## Search among crystals that contain bismuth for a wanted formation energy

The task was to find which of 15 crystals that contain bismuth had a formation energy of −1.873 eV/atom, within 0.090 eV/atom. The formation energy was calculated with PBEsol in VASP for one candidate at a time. Earlier calculations had given the volume per atom for every candidate. The values were as follows.

```
candidate           volume per atom (Å³)
AuBiP2O7 (C2)                       14.1
TiMn2BiO6 (R3)                      11.5
ScTiBi2O6 (R3)                      12.7
BiVO4 (P2/m)                        12.7
NaHg2Bi (Heusler)                   25.3
TlW2BiO6 (Pmm2)                     12.9
Pb4Bi2O (I4/mmm)                    28.5
MnAlBi2O6 (Amm2)                    11.7
AlGa3Bi3N (Pmm2)                    24.8
Al2In2BiP3 (Pm)                     25.4
BaCaMn2Bi4 (P4mm)                   28.4
BiP (wurtzite)                      30.4
TaPb2BiO6 (Fm-3m)                   15.4
Ga4Bi2SbP (I-42m)                   27.6
In3Au3Bi2N2 (P4mm)                  20.6
```

The choice of the next candidate followed earlier results for crystals that contain bismuth, in which a larger volume per atom was mostly accompanied by a higher formation energy. We started with In3Au3Bi2N2, which gave 0.459 eV/atom. Because the last result was too high, TiMn2BiO6, with a smaller volume per atom of 11.5 Å³, was calculated next and gave −1.920 eV/atom. This was the crystal we had been looking for, and the search ended there.